This exercise finds the pressure giving Si (diamond) a band gap of 0.61 eV, within 0.01 eV. All runs are PBE calculations in SIESTA 5.4.2. Only the settings 0, 2, 4, 6 and 8 GPa are available for runs.

At 6 GPa, the first calculation yields 0.51 eV. Too low, but a single point does not tell the direction. The second run, at 8 GPa, gives 0.48 eV. A straight line through the last two runs reaches the target at about −0.7 GPa. The nearest available setting is 0 GPa, which gives 0.61 eV. The result lies within the tolerance, and the target of 0.61 eV is met after three runs.

For reference, the runs described so far appear below in the order they were made.

```
pressure (GPa)	band gap (eV)
6	0.51
8	0.48
0	0.61
```